The aim is to find the thickness of a hydrogen-capped film with (101) faces at which C (I4/mmm) has an ionisation energy of 3.6 eV, to within 0.1 eV. The runs use PBE in VASP. The geometries used here had been relaxed with LDA first. Keep in mind that runs are restricted to 4.3, 6.5, 8.6 and 10.8 Å.

Run one is at 6.5 Å and yields 3.3 eV. The value is below the target. To see which way the setting acts, we try 8.6 Å and get 3.1 eV. The direction was wrong. A run on the other side, at 4.3 Å, gives 3.6 eV. This meets the target, and we stop.